# Ru (hcp): biaxial strain in the (10-10) plane required for a specified density

Target: a density of 12.27 g/cm³ for Ru (hcp), within 0.02 g/cm³. Setting varied: biaxial strain in the (10-10) plane. Each run is calculated with r2SCAN in VASP. The set of permitted settings is limited to 0, +0.75, +1.5 and +2.25 %.

The initial run is made at 0 % and gives 12.39 g/cm³. It is known that stretching a crystal usually lowers its density. As the value so far is too high, +0.75 % is the appropriate next setting. It yields 12.26 g/cm³. That lies within the tolerance, which ends the search.